### Finding the biaxial strain in the (001) plane that gives Ta3VO10 (Pm) a wanted volume per atom

At which biaxial strain in the (001) plane does the volume per atom of Ta3VO10 (Pm) reach 13.62 Å³, within 0.05 Å³? We answer this with r2SCAN calculations in VASP. Keep in mind that runs can be done at -3, -1.5, 0, +1.5 and +3 % and nowhere in between.

The first run, at +3 %, gives 13.89 Å³. So far the result is too high. We know that stretching a crystal usually gives it more volume, so we move to 0 % and get 13.41 Å³.

From the last two runs, a linear estimate puts the target at about +1.3 %. At +1.5 %, the nearest available setting, the result is 13.65 Å³. That is close enough to the target of 13.62 Å³, and we are done after three runs.